Selecting a crystal by ionisation energy from films with (010) faces

Which of 12 films with (010) faces has an ionisation energy of 5.37 eV, within 0.06 eV? The ionisation energy is calculated with PBEsol in GPAW, one candidate at a time. The band gap of each candidate is known from earlier calculations and is listed below.

```
candidate        crystal structure    film  band gap (eV)
Hg6Te5Se(010)                   Cm   6.8 Å          0.754
Al5InN6(010)                  C2/m  13.3 Å          0.388
Ga4SbAs3(010)                   Cm   6.1 Å          0.659
Na2CdSnSe4(010)               C2/m   6.0 Å          0.676
Au2S3(010)                    Fdd2   3.5 Å          1.561
Al5As4P(010)                    Cm   4.0 Å          1.915
Ga4As3P(010)                    Cm   8.0 Å          0.989
MgZn3O4(010)                    Cm   6.5 Å          1.800
AlGaInSb3(010)                  Cm  13.3 Å          0.617
AlInP2(010)                 Pmc2_1  20.8 Å          1.340
Mg3ZnO4(010)                  C2/m   4.5 Å          0.687
YScInN3(010)                  Imm2   4.7 Å          1.474
```

Earlier results for films with (010) faces show that those with a larger band gap mostly have a higher ionisation energy. This guides the choice among the candidates.

1. The calculation for Na2CdSnSe4(010) comes first and yields 4.51 eV.
2. This is too low, so the next candidate has a larger band gap: AlInP2(010), at 1.340 eV. It gives 5.34 eV.

This crystal meets the target of 5.37 eV within the tolerance and is the one that was looked for.